The question is which thickness of a film with (11-20) faces gives AlBP2 (P3m1) a minimum direct gap of 1.478 eV, with a tolerance of 0.030 eV. HSE06@PBE calculations in GPAW 26.7.0 settle it. The structures used here had earlier been relaxed with PBEsol. The available settings are 3.5, 7, 10.5 and 13.9 Å. No other setting can be run.

Starting at 3.5 Å, the result is 1.992 eV. The opening run, at the extreme setting, gave a value above the target. That leaves settings on a single side, and 7 Å came next, with a result of 1.925 eV. Right direction, too small a step. The next run, at 13.9 Å, gives 1.460 eV. That result is within the tolerance, and the search stops after three runs.